Matching a required density across crystals of two elements

We sought to identify which of 9 crystals of two elements has a density of 10.9 g/cm³, to within 0.3 g/cm³, by calculating the density of one candidate at a time with PBEsol in VASP. For each candidate the mean atomic mass is already available, and the values are listed below.

```
candidate           mean atomic mass (u)
TaHg2 (Cmmm)                         194
PtGe2 (Pnnm)                         113
Nb3W4 (C2/m)                         145
PbTe (Cmcm)                          167
AlNi (P-3m1)                          43
Co2B (Pnma)                           43
PdPb4 (Ccce)                         187
Eu2O3 (P-3m1)                         70
AlIn3 (Cu3Au type)                    93
```

For crystals of two elements, previous calculations indicate that those with a higher mean atomic mass mostly also have a higher density, and the next candidate was chosen on this basis.

We began with TaHg2, for which the density was calculated to be 16.7 g/cm³.

The result lies above the target. The next candidate, AlIn3, has a lower mean atomic mass (93 u) and gave 6.6 g/cm³.

Linear estimation from the two most recent results points to a mean atomic mass of about 136 u. Among the remaining crystals, Nb3W4, with 145 u, is closest and gave 14.7 g/cm³.

A straight line through the last two results places the target at a mean atomic mass of about 121 u. Of the remaining candidates, PtGe2 (113 u) comes closest, and it gave 10.8 g/cm³.

As the value lies within the tolerance, this is the crystal sought, found after four runs.